Screening crystals that contain platinum for a given net spin moment per atom

The task is to find, among 12 crystals that contain platinum, one whose net spin moment per atom is 1.101 μB to within 0.040 μB. Each candidate is calculated in turn with r2SCAN+rVV10 in VASP 6.6.1. Before these calculations, the structures had been relaxed with r2SCAN, which is not the method used for the values here.

For each candidate, the density of states near the Fermi level is known from previous calculations. We list these values first.

| candidate | structure | DOS within 0.2 eV of the Fermi level (states/eV per atom) |
|---|---|---|
| Al4CoPtRu2 | Cmmm | 0.3 |
| Al4CoPtRh2 | Cmmm | 0.3 |
| Al4CoPtIr2 | Cmmm | 0.2 |
| CrNiPdPt | P2/m | 1.1 |
| Al4CoPtRh2 | P4/mmm | 0.3 |
| FeNiPdPt | P2/m | 0.7 |
| MnFePt6 | P4/mmm | 0.6 |
| Al2Ni2Cu3Pt3 | Pm | 0.5 |
| Al4Co2Pt | Cm | 0.3 |
| CoNiPdPt | P2/m | 0.8 |
| MnNiPdPt | P2/m | 0.6 |
| Al4CoCu2Pt | Cmmm | 0.2 |

We can use what is known about crystals that contain platinum. In earlier results, those with a higher density of states near the Fermi level mostly had a larger net spin moment per atom, and we choose the next candidate accordingly. Our first calculation is for Al4CoPtRu2, with a result of 0.058 μB. To bring the result up, we pick a crystal with a higher density of states near the Fermi level, namely CoNiPdPt at 0.8 states/eV per atom. The calculation gives 0.865 μB. Too low. We therefore choose CrNiPdPt, with a higher density of states near the Fermi level of 1.1 states/eV per atom, and obtain 1.112 μB. That is within the tolerance, so this crystal is the one we wanted.